Target: a volume per atom of 14.98 Å³ for BaHf2SnO6 (Pmm2), within 0.02 Å³. The setting to vary is the biaxial strain in the (001) plane. All runs use MACE-MPA-0 in MACE 0.3.16. Settings are fixed in advance. They are -0.8, 0, +0.8 and +1.6 %, and runs are possible at these only.

The search starts at 0 %. The result is 14.84 Å³.
The value so far is too low. It is known that stretching a crystal usually gives it more volume. The next setting is therefore +0.8 %. It gives 14.98 Å³.
The target is met. The search ends here, after two runs.